For Ba2HfTiO6 (Pmm2), the task is to find the biaxial strain in the (001) plane at which the maximum zone-centre phonon frequency without LO shift comes to 678.57 cm⁻¹, give or take 6.00 cm⁻¹. The runs were done with MACE-MPA-0 in MACE 0.3.16. Keep in mind that we can only run the calculations at -2, -1, 0, +1 and +2 %, so the answer has to be one of those settings.

At 0 %, the starting point, the result is 704.83 cm⁻¹. This is above the target. With only one point it is not clear in which direction to move, so I tried +1 % next, which gives 675.72 cm⁻¹. Since this is within the tolerance, the search is finished, with two runs in total.